CdF2 (fluorite): setting the volume per atom by biaxial strain in the (001) plane

The task: find the biaxial strain in the (001) plane at which the volume per atom of CdF2 (fluorite) comes to 12.84 Å³, within 0.04 Å³. The runs use PBEsol in VASP 6.6.1. The choice of settings is fixed. Calculations can be done at -3.6, -2.4, -1.2 and 0 %, and at no other values.

At 0 %, the first run gives 13.09 Å³. Our value is too high. Because stretching a crystal usually gives it more volume, the search moves toward -2.4 %. That run gives 12.73 Å³. A straight line through the last two runs reaches the target near -1.7 %. The closest available setting is -1.2 %. It gives 12.91 Å³. The search ends without a match. Settings -2.4 % and -1.2 % are neighbours, and 12.84 Å³ falls between their results. Both miss the tolerance. Of the two, -1.2 % comes closest at 12.91 Å³. Linear interpolation puts the target near -1.7 %.